**Target density of Ga3AlAs4 (P-43m): scan in pressure**

For Ga3AlAs4 (P-43m), the pressure is varied until the density is within 0.02 g/cm³ of 5.16 g/cm³. All runs use GFN1-xTB in tblite 0.8.0. Calculations are available only at 0, 2, 4 and 6 GPa.

The search starts at 4 GPa, which gives 5.04 g/cm³.

Value so far: too low. Physically, pressure raises the density. The search therefore moves to 6 GPa, with the result 5.16 g/cm³.

The result matches 5.16 g/cm³ within the tolerance. The search ends after two runs.